Using VASP with PBEsol, a series of runs is made to locate the strain along [100] under uniaxial stress at which the transverse strain of Mg5ZnS6 (C2/m) matches -0.438 % to within 0.050 %. The available runs are restricted to -2, -1, +1 and +2 %.

Starting at -2 % yields 0.472 %. The value so far is too high. Since a crystal that is stretched in one direction usually shrinks across it, the next setting lies on the side this indicates, and +1 % gives -0.227 %. Fitting a straight line to the last two results puts the target at roughly +1.9 %. The closest setting that can be used is +2 %, and it gives -0.447 %. The target is reached to within tolerance, and the search ends.